## Finding the biaxial strain in the (001) plane that gives CoNi5Ir2Si8 (Pm) a target density

For CoNi5Ir2Si8 (Pm), we look for the biaxial strain in the (001) plane giving a density of 7.969 g/cm³, accepting results within 0.030 g/cm³. The calculations use PBEsol in VASP. The workflow supports runs at the following settings only: 0, +1.5, +3 and +4.5 %.

Starting at 0 % gives a value of 8.035 g/cm³.

Because stretching a crystal usually lowers its density and the current value is too high, the workflow selects +1.5 % as the next setting. It returns 7.882 g/cm³. Between 0 % and +1.5 %, which are neighbours among the available settings, the result passes through 7.969 g/cm³ without either run landing within the tolerance. The closest result is 8.035 g/cm³, from 0 %. Interpolating linearly gives an estimate of about +0.6 %.